The strain along [11-20] under uniaxial stress is varied until the uniaxial stress of Sb2TeSe2 (R-3m) comes to 0.661 GPa, within 0.100 GPa. The runs use LDA in CP2K. Runs can only be done at -2, -1, +1 and +2 %.

The first setting is +2 %, and it gives 1.230 GPa.

So far the result is too high. It is known that more stretching needs more tensile stress. This points to -1 % as the next setting, which gives -0.659 GPa.

Drawing a straight line through the last two results puts the target near +1.1 %. The next run is at +1 %, the nearest setting available, and gives 0.629 GPa.

This is within the tolerance. The search is complete.